Which share of Zn replaced by Hg brings ZnS (zinc blende) to the set transverse speed of sound

Target: a transverse speed of sound of 1.911 km/s for ZnS (zinc blende), within 0.070 km/s, to be reached by adjusting the share of Zn replaced by Hg. Runs use PBEsol in Quantum ESPRESSO. Runs are possible only at 0, 25, 50, 75 and 100 %.

A first calculation at 75 % yields 1.646 km/s. Too low, with no direction known from one run. Second run at 50 %: 1.920 km/s. The search ends with this run, as the result lies within the tolerance.